The question here is at which pressure the lattice parameter c of Mg3Ag2P2S (P4/mmm) reaches 9.11 Å, within 0.02 Å. We answer it with PBEsol calculations in VASP. The settings available for a run are 0, 4, 8, 12 and 16 GPa, and nothing in between.

To begin, we calculate at 4 GPa. The result is 9.29 Å.

The result so far is too high. Since pressure usually shortens the lattice parameters, the next run moves to 8 GPa, which gives 9.19 Å.

A straight line through the last two runs reaches the target at about 11.2 GPa. The nearest available setting is 12 GPa, which gives 9.11 Å.

That is close enough to 9.11 Å, and the search ends after three runs.